Using PBE+D3 in VASP, we go through 15 films with (11-20) faces one by one, looking for an ionisation energy of 6.0 eV within 0.1 eV. We took structures that had already been relaxed with PBE. Below is the band gap of each candidate, as found in earlier calculations.

| candidate | crystal structure | film | band gap (eV) |
|---|---|---|---|
| InAlN2(11-20) | P3m1 | 8.3 Å | 0.942 |
| Al3As2P(11-20) | P3m1 | 8.0 Å | 1.228 |
| GaInSbAs(11-20) | P3m1 | 8.7 Å | 0.886 |
| Ga2O3(11-20) | R-3 | 5.1 Å | 2.096 |
| LaAgO2(11-20) | R-3m | 7.7 Å | 2.474 |
| Al2BiAs(11-20) | P3m1 | 6.4 Å | 0.287 |
| Si2GeC(11-20) | R3m | 3.6 Å | 0.880 |
| MgCdSe2(11-20) | P3m1 | 6.5 Å | 2.176 |
| Si3C(11-20) | R3m | 3.4 Å | 0.785 |
| CaGaGeH(11-20) | P3m1 | 10.4 Å | 0.526 |
| MgGeN2(11-20) | P3m1 | 9.7 Å | 0.704 |
| ZnSiN2(11-20) | R3m | 9.3 Å | 1.129 |
| MgZnO2(11-20) | R3m | 9.8 Å | 1.844 |
| Si3SnC4(11-20) | P3m1 | 8.1 Å | 0.286 |
| Ga2SbAs(11-20) | R3m | 8.5 Å | 0.756 |

Among films with (11-20) faces, a larger band gap has mostly gone with a higher ionisation energy in earlier results. We use that to guide the choice. To start, we calculate MgGeN2(11-20) and get 4.8 eV. That is too low, so a crystal with a larger band gap is next: MgZnO2(11-20), whose band gap is 1.844 eV. It gives 5.5 eV. Below the target. MgCdSe2(11-20) has a larger band gap, 2.176 eV, and gives 6.0 eV. That matches the target of 6.0 eV, and the search ends after three runs.